**The volume per atom of La2ScAlO6 (I4/m) as a function of strain along [100] under uniaxial stress**

At which strain along [100] under uniaxial stress does La2ScAlO6 (I4/m) have a volume per atom of 11.979 Å³, within 0.009 Å³? Calculations with PBEsol in VASP provide the answer. Runs exist for -1, 0, +1 and +2 % and for no other settings, so the question has to be answered on this grid.

Our first run is at 0 %. It gives 11.851 Å³. As stretching a crystal usually gives it more volume, and the present value is too low, the search moves towards +1 %. With this setting we obtain 11.912 Å³.

From a straight line through the two latest points, the target should lie near +2.1 %. The closest setting available, +2 %, yields 11.974 Å³. This is within the tolerance of the target, so the search ends here.